The question is which biaxial strain in the (0001) plane gives Re (hcp) a density of 21.23 g/cm³, to within 0.03 g/cm³. I answered it with PBEsol calculations in CP2K 2026.2. Runs are only available at -0.75, 0, +0.75 and +1.5 %.

I started at +1.5 % and got 20.84 g/cm³.

So far the result is too low. Because stretching a crystal usually lowers its density, the setting moves to 0 %, which gives 21.24 g/cm³. That is within the tolerance, so the search stops here.